**SiO2 (P6_3/mmc): maximum zone-centre phonon frequency without LO shift as controlled by strain along [0001] under uniaxial stress**

Target: a maximum zone-centre phonon frequency without LO shift of 1214 cm⁻¹ ± 1 cm⁻¹ for SiO2 (P6_3/mmc). The setting varied is strain along [0001] under uniaxial stress, and each run is an RPBE calculation in SIESTA. The available settings are limited to -0.8, 0, +0.8 and +1.6 %.

The search begins at 0 %, which yields 1199 cm⁻¹. Being too low, the first result leaves the direction open. A second run at +1.6 % returns 1190 cm⁻¹. That moved away from the target. Going the other way, to −0.8 %, yields 1213 cm⁻¹. That lies close enough to 1214 cm⁻¹, and the search stops after three runs.